A worked example: setting the mean nearest-neighbour distance of C (diamond) through the share of C replaced by Si

Our question concerns C (diamond): for which share of C replaced by Si is its mean nearest-neighbour distance equal to 2.131 Å, within a tolerance of 0.040 Å? We answer it by calculation, using Quantum ESPRESSO with PBEsol. The available settings are limited to 0, 25, 62.5, 87.5 and 100 %, and the answer must be sought among these.

To begin with, we try 0 %, and the result is 1.539 Å. With the first run at an end of the range and its result too low, the remaining candidates lie on one side. 62.5 % is run next and gives 1.984 Å. If we draw a straight line through the last two runs, it meets the target at roughly 83 %. We therefore take the nearest available setting, 87.5 %, and obtain 2.121 Å. The value of 2.121 Å at 87.5 % lies within the tolerance of the target, 2.131 Å, so no further runs are required. The search took three runs.